### Biaxial strain in the (001) plane as a control on the density of GeO2 (C2/c)

At which biaxial strain in the (001) plane does the density of GeO2 (C2/c) reach 3.63 g/cm³, within 0.01 g/cm³? I answer this question with calculations using PBEsol in VASP. The available data are limited to the settings -0.5, 0, +0.5 and +1 %.

I started the search at 0 %, where the value comes out as 3.69 g/cm³. The search has so far produced a value that is too high. As stretching a crystal usually lowers its density, the setting to try next is +1 %. Its result is 3.63 g/cm³. With this result inside the tolerance, no further runs are needed. The search took two runs.